At which pressure does the band gap of LiTa2AgO6 (Cmmm) reach 1.505 eV, within 0.010 eV? Calculations with PBE in ABINIT answer this. Only 0, 3, 6 and 12 GPa are possible as settings for the runs.

The first run, at 0 GPa, gives 1.659 eV. An end setting was tried first, and the value it gave lies above the target. The remaining candidates are therefore all on one side. 3 GPa is next and yields 1.575 eV.

A linear estimate from the last two runs points to about 5.5 GPa. The closest setting on offer is 6 GPa. It gives 1.503 eV. This result is close enough to the target, so no further run is needed.